Screening crystals that contain selenium for a chosen Debye temperature

The task is to find which of 11 crystals that contain selenium reaches a Debye temperature of 255.5 K ±7.0 K. Candidates are run one by one with PBEsol in the unnamed plane-wave code. Each candidate's volume per atom, from earlier calculations:

```
candidate          volume per atom (Å³)
MgZn5Se2S4 (P3m1)                  20.8
InCuSeS (Pm)                       22.4
MgBe3SeS3 (R3m)                    16.7
Ge2TeSe (Pm)                       24.3
AlAgSiTeSe3 (P1)                   25.3
Hg5Se2S3 (I-4m2)                   26.7
Cd6SeS5 (Cm)                       25.2
Be2Cd2Te3Se (C2)                   25.8
Be4CdSe4S (Imm2)                   18.2
YBiSeO2 (Cmcm)                     17.6
Mg8TeSeS6 (Pm)                     24.1
```

Going by past results for crystals that contain selenium, those with a larger volume per atom mostly show a lower Debye temperature, and the candidate is chosen accordingly.

The first candidate is Be2Cd2Te3Se, with a Debye temperature of 236.1 K. Fell short. Next, Cd6SeS5, whose volume per atom is smaller at 25.2 Å³, gives 212.3 K. That went against the rule of thumb: Cd6SeS5 is further from the target, so more than the volume per atom matters. As the value fell short of the target, Mg8TeSeS6, whose volume per atom is smaller at 24.1 Å³, was calculated next and gave 291.4 K. A straight line through the last two results puts the target at a volume per atom of about 24.6 Å³. Closest among those left is Ge2TeSe (24.3 Å³), which gives 255.0 K. So this one matches 255.5 K, and the search ends here.